Task: find the biaxial strain in the (001) plane at which the density of SiGeO4 (Cmmm) reaches 5.017 g/cm³, within 0.009 g/cm³. Calculations with PBE in VASP answer this. Runs are possible only at -0.8, 0, +0.8 and +1.6 %.

Run 1 is at 0 %: 5.141 g/cm³.

The value is too high. Since stretching a crystal usually lowers its density, the next run uses +1.6 %, which gives 5.023 g/cm³. This is close enough to 5.017 g/cm³. The search is complete.